Calculations with rev-vdW-DF2 in VASP are used to find the biaxial strain in the (110) plane at which GaAlAs2 (P-4m2) has a band gap of 0.882 eV, within 0.010 eV. No settings other than -1.2, 0, +1.2 and +2.4 % can be used for runs.

A first run is made at 0 % and gives 0.858 eV. The value falls short of the target. Since the direction is not known from a single run, a second run is made at -1.2 %, giving 0.886 eV. The tolerance is met, and the search is concluded after two runs. An interpolation between the runs gives about -1.03 % for exactly 0.882 eV.